Selecting a crystal by formation energy from a set of crystals of space group P4/mmm that contain platinum

Which of 10 crystals of space group P4/mmm that contain platinum has a formation energy of -0.5026 eV/atom, to within 0.0300 eV/atom? We calculate the formation energy for one candidate at a time, using PBEsol in VASP.

From earlier calculations we have the mean nearest-neighbour distance for each candidate. These values are shown below.

| candidate | mean nearest-neighbour distance (Å) |
|---|---|
| Fe5CoCuPt | 2.5011 |
| NbCu2Pt | 2.6508 |
| Al9Ni2Pt | 2.6717 |
| Al6CoPtIr4 | 2.5665 |
| MnFe6Pt | 2.4487 |
| MgPt2W | 2.7565 |
| LaZnPt2 | 2.8016 |
| MgNbPt2 | 2.7750 |
| ZnTlPt2 | 2.7162 |
| Al4NiCu2Pt | 2.5463 |

For crystals of space group P4/mmm that contain platinum, earlier results indicate that mean nearest-neighbour distance and formation energy mostly run against each other. A larger mean nearest-neighbour distance tends to mean a smaller value of formation energy, and we let this steer the search.

Beginning with Fe5CoCuPt, we find 0.0272 eV/atom.

This is too high, so we turn to a crystal with a larger mean nearest-neighbour distance: Al9Ni2Pt, whose mean nearest-neighbour distance is 2.6717 Å. It gives -0.2980 eV/atom.

The straight line through the two latest results meets the target at a mean nearest-neighbour distance of about 2.7790 Å. Among the remaining crystals MgNbPt2, with 2.7750 Å, is closest, and its result is -0.7639 eV/atom.

From a linear estimate through the last two results, the target should lie at a mean nearest-neighbour distance near 2.7171 Å. Of the candidates still open, ZnTlPt2 at 2.7162 Å is nearest. It gives -0.1774 eV/atom.

Joining the last two results by a straight line, we expect the target near a mean nearest-neighbour distance of 2.7488 Å. The closest remaining candidate is MgPt2W, at 2.7565 Å, which yields -0.5097 eV/atom.

The result meets the condition, so this is the crystal sought, found after five runs.